We search among 12 crystals of three elements for one with a minimum direct gap of 4.649 eV. A difference of 0.200 eV is allowed. Each candidate is calculated in turn with LAK in VASP. The atomic positions and cells had been relaxed with r2SCAN before these runs. The known values of the mean atomic mass are these:

```
candidate	mean atomic mass (u)
Al4GaN5 (I-4)	24.77
HfSi4C5 (R3m)	35.09
Al8As5P3 (P2)	42.71
SnPb2Se3 (I4/mmm)	128.34
SiGeO4 (P312)	27.45
Sc5Al3N8 (C2/m)	26.11
Al3SbAs2 (Cm)	58.76
ZrHfSe4 (Cmmm)	97.60
Mg7SeS6 (Imm2)	31.53
NaCoO2 (R-3m)	28.48
HfGeO4 (P312)	52.52
ZnRh2O4 (spinel)	47.89
```

Earlier results for crystals of three elements show a pattern. Those with a higher mean atomic mass mostly have a smaller minimum direct gap. We use this to choose the next candidate.

The first candidate is ZnRh2O4. Its minimum direct gap comes out as 1.598 eV.

The value is below the target. Next comes Al4GaN5, whose mean atomic mass is lower at 24.77 u. The result is 4.711 eV.

This crystal meets the target of 4.649 eV. The search ends after two runs.